To find the biaxial strain in the (001) plane at which KLaSn2O6 (I-42m) attains a mean nearest-neighbour distance of 2.166 Å, within 0.001 Å, we performed a series of PBEsol calculations with VASP. Since runs are possible only at -2, -1, 0, +1 and +2 %, the answer is restricted to these values.

The first calculation, at +2 %, gives 2.173 Å. It is known that stretching a crystal usually moves its atoms apart. As the current result was too high, this pointed to 0 % as the next setting, and the run there gave 2.166 Å. The result is thus within the tolerance, and the search concluded after two runs in total.